Our goal is a crystal with a change in volume per atom of 1.2 %, within 0.1 %, among 11 point defects in crystals that contain nitrogen. With GFN1-xTB in tblite, we calculate one candidate at a time until we find one.

For every candidate the distance to the site's neighbours is known from earlier calculations, and the table below summarises these values.

| candidate | crystal structure | defect | mean distance to neighbours (Å) |
|---|---|---|---|
| BN | Fmm2 | O-doped, cell of 24 atoms | 1.473 |
| In5As2P2N | R3m | 12.5% Se | 2.663 |
| ZrTi4N5 | I4/m | C-doped, cell of 30 atoms | 2.108 |
| Ti3CN2 | P-3m1 | 8.33% Hf | 2.208 |
| HfTi4N5 | R-3m | 6.67% C | 2.097 |
| HfTi3CN3 | R3m | Zr-doped, cell of 32 atoms | 2.145 |
| B3AsN2 | P3m1 | S-doped, cell of 24 atoms | 1.969 |
| Ti6C5N | C2/m | O-doped, cell of 36 atoms | 2.182 |
| HfTi4CN4 | R3m | 8.33% Se | 2.455 |
| HfTi4N4 | I4/m | Bi-doped, cell of 36 atoms | 2.292 |
| Ti8CN3 | P-4m2 | O-doped, cell of 24 atoms | 2.142 |

For point defects in crystals that contain nitrogen, earlier results suggest that a larger distance to the site's neighbours mostly goes with a larger change in volume per atom. This trend helps us decide which candidate to try next.

Our first choice is O-doped BN. Its change in volume per atom is −4.9 %.

That falls short of the target, so we move to Ti3CN2 with 8.33% Hf, which has a larger distance to the site's neighbours of 2.208 Å. The calculation gives 1.2 %.

This is the crystal we wanted, found after two runs.